Which biaxial strain in the (0001) plane brings the density of Hf2TiSe5S (P3m1) to 6.23 g/cm³? We accept results within 0.01 g/cm³. Each run is done with VASP 6.6.1 at the HSE06+D3 level. The list of possible settings is fixed: 0, +0.5, +1 and +1.5 %. Runs at other settings are not possible.

The search begins at 0 %, with a result of 6.38 g/cm³. So far the result is too high. From physics, stretching a crystal usually lowers its density. The next setting is chosen on the side this points to. +1 % gives 6.28 g/cm³. From a linear estimate, the target lies at about +1.50 %. We pick +1.5 %, the nearest available setting, and get 6.23 g/cm³. This value is close enough to the target of 6.23 g/cm³. The search took three runs.

All runs from this page are collected here. They appear in the order they were made.

```
strain (%)  density (g/cm³)
0                      6.38
1                      6.28
1.5                    6.23
```